Biaxial strain in the (001) plane as a control on the density of TaVP2 (C2)

We ask at which biaxial strain in the (001) plane the density of TaVP2 (C2) reaches 8.179 g/cm³, within 0.010 g/cm³, and answer this with r2SCAN calculations in GPAW 26.7.0. It should be kept in mind that the calculations were restricted to -1, -0.5, 0, +0.5 and +1 %.

The search opens with a run at 0 %, which gives 8.309 g/cm³. The current value is too high, and the physics offers a clear guide here: stretching a crystal usually lowers its density. Following this, the search turns to +1 %, where the value is 8.181 g/cm³. This meets the target of 8.179 g/cm³ within the tolerance, which concludes the search after two runs.